To settle which share of Te replaced by Se yields a transverse speed of sound of 2.385 km/s for CaY2Te4 (P2/m), within 0.020 km/s, a series of PET-OMat-S calculations was run in UPET. Runs are available at 25, 50, 75 and 100 % and at no other settings.

A first calculation at 50 % yields 2.226 km/s. This result is below the target, and one run alone cannot show which way the setting should move, so the next run is made at 25 %, giving 2.146 km/s. A linear estimate from the last two runs points to roughly 100 %, so the next run uses the nearest available setting, 100 %, and yields 2.435 km/s. The target lies between the results at 50 % and 100 %, so the next run is made at 75 %, which falls between the two. It gives 2.330 km/s. No available setting delivers the target of 2.385 km/s within the tolerance. It lies between the results of the neighbouring settings 75 % and 100 %, of which 100 % is closer at 2.435 km/s. Drawing a straight line between those two results suggests the target would be met at around 88 %.